For CuInS2 (I-42d), the task is to tune the biaxial strain in the (001) plane until the band gap is 1.21 eV to within 0.01 eV. The calculations were done with HSE06 in the unnamed plane-wave code. Keep in mind that runs are only possible at 0, +1, +2 and +3 %, so the answer has to be one of those settings.

I started at 0 % and got 1.29 eV.

That first value was too high, and because it came from the setting at the edge of the range, there's just one direction left to try. +2 % came next and gave 1.21 eV.

That sits within the tolerance of the target, so no further runs are needed. Total: two runs.